### Search among films with (11-20) faces for a target ionisation energy

To identify which of 13 films with (11-20) faces had an ionisation energy of 5.907 eV within 0.080 eV, the candidates were calculated individually with LDA in SIESTA. The table below gives the band gap of every candidate, as known from previous calculations.

```
candidate,crystal structure,film,band gap (eV)
NaSnP(11-20),P6_3mc,7.7 Å,1.007
AlGaPN(11-20),P3m1,8.6 Å,1.246
Pb2TeSe(11-20),R-3m,8.9 Å,0.910
Zn2SeS(11-20),R3m,5.9 Å,2.262
MgPbTeSe(11-20),R3m,8.5 Å,1.373
CaBe2As2(11-20),P-3m1,11.4 Å,1.083
AlGaInAs3(11-20),P3m1,6.1 Å,0.292
Zn2CdSe3(11-20),P3m1,4.0 Å,2.512
BeGeAs2(11-20),R3m,3.8 Å,0.883
AlP(11-20),wurtzite,3.9 Å,2.135
Ge2PbTe3(11-20),–,"13 Å, Pb at the surface",0.451
Mg4Se3S(11-20),R3m,8.2 Å,2.929
Ge2TeS(11-20),R3m,6.0 Å,0.611
```

Earlier results for films with (11-20) faces showed that those with a larger band gap mostly had a higher ionisation energy, and this guided the choice of candidates.

For Mg4Se3S(11-20), the first candidate, the calculated ionisation energy was 6.423 eV.

As the value exceeded the target, the next candidate was Zn2CdSe3(11-20), whose band gap was smaller at 2.512 eV. The result was 6.061 eV.

By a linear estimate from the two latest results, the target corresponds to a band gap of about 2.335 eV. The closest remaining candidate, Zn2SeS(11-20) at 2.262 eV, yielded 5.901 eV.

This crystal satisfied the requirement of 5.907 eV, and the search closed after three runs.